We want to find the pressure at which Mg2Sn (antifluorite) has a mean nearest-neighbour distance of 2.8121 Å, give or take 0.0070 Å. The runs use SevenNet-l3i5 in SevenNet. We can run the calculation at 0, 2, 4, 6 and 8 GPa, and at no other setting.

The search begins at 0 GPa, with a result of 2.9502 Å. The result so far is too high, and pressure usually brings the atoms closer together. On that basis the search continues with 2 GPa, which returns 2.9055 Å. From the last two runs, a linear estimate gives about 6.2 GPa. At 6 GPa, the nearest available setting, the result is 2.8419 Å. The last two points, joined by a straight line, suggest about 7.9 GPa. We take the nearest available setting, 8 GPa, which gives 2.8160 Å. With this result inside the tolerance, the search is complete. It took four runs in total.